We search 15 crystals of space group P2/m for a Debye temperature of 714.62 K, with a tolerance of 20.00 K. Candidates are calculated one by one using MACE-MPA-0 in MACE. For guidance we use the mean atomic mass, which is known for all candidates:

```json
[
  {"candidate": "MnFe2Ni3", "mean atomic mass (u)": 57},
  {"candidate": "Mg5HgO6", "mean atomic mass (u)": 35},
  {"candidate": "LuSc2InN4", "mean atomic mass (u)": 54},
  {"candidate": "ZrTa2NbN4", "mean atomic mass (u)": 75},
  {"candidate": "CoAgAu2Sn4", "mean atomic mass (u)": 129},
  {"candidate": "Li2GaInO4", "mean atomic mass (u)": 33},
  {"candidate": "Ti3GeO8", "mean atomic mass (u)": 29},
  {"candidate": "Mg4HfSnO8", "mean atomic mass (u)": 37},
  {"candidate": "YSc2InN4", "mean atomic mass (u)": 44},
  {"candidate": "LiZnGa2", "mean atomic mass (u)": 53},
  {"candidate": "CuAuSnBi", "mean atomic mass (u)": 147},
  {"candidate": "NaLiMn2O4", "mean atomic mass (u)": 25},
  {"candidate": "Ni3Cu2Ag3Sn4", "mean atomic mass (u)": 92},
  {"candidate": "Y6ScAlN8", "mean atomic mass (u)": 45},
  {"candidate": "Hf3NbO8", "mean atomic mass (u)": 63}
]
```

For crystals of space group P2/m, earlier results link a higher mean atomic mass to a lower Debye temperature in most cases. The choice of candidates follows this rule. Starting with Ni3Cu2Ag3Sn4, we get 182.96 K. This is too low, so the next candidate has a lower mean atomic mass: Ti3GeO8, with 29 u. It gives 725.50 K. This is the crystal the search was looking for.